## Tuning the strain normal to the plane of SiGe3O8 (Immm) by biaxial strain in the (001) plane

It is to be determined at which biaxial strain in the (001) plane the strain normal to the plane of SiGe3O8 (Immm) reaches -0.48 %, within 0.09 %. This is answered by calculations with PBEsol in VASP 6.6.1. Calculations can be performed only at -3, -1.5, +1.5 and +3 %.

The search is started at -1.5 %, where 0.48 % is found. Because a crystal that is stretched in a plane usually gets thinner across it and the current value is too high, +3 % is chosen for the next run. It yields -0.87 %. From a linear estimate based on the last two results, the target is expected near +1.7 %. The closest setting that can be used is +1.5 %, where -0.45 % is obtained. With this result inside the tolerance, the search is complete after three runs.